### Biaxial strain in the (100) plane as a means to set the strain normal to the plane of GaIn2AuP4 (Pmm2)

Using VASP with PBEsol, we search for the biaxial strain in the (100) plane that brings the strain normal to the plane of GaIn2AuP4 (Pmm2) to 1.225 % within 0.200 %. The accessible settings are restricted to -2.4, -1.2, +1.2 and +2.4 %.

The first run, at +2.4 %, gives -1.931 %. The value is too low. Since a crystal that is stretched in a plane usually gets thinner across it, the next setting is +1.2 %, which gives -0.945 %. From a straight line through the last two points, the target lies near -1.4 %. The run at -1.2 %, closest to it, yields 1.101 %. This meets the target of 1.225 % within tolerance, ending the search after three runs.

The following table collects all runs above, in order of execution.

| strain (%) | normal strain (%) |
|---|---|
| 2.4 | -1.931 |
| 1.2 | -0.945 |
| -1.2 | 1.101 |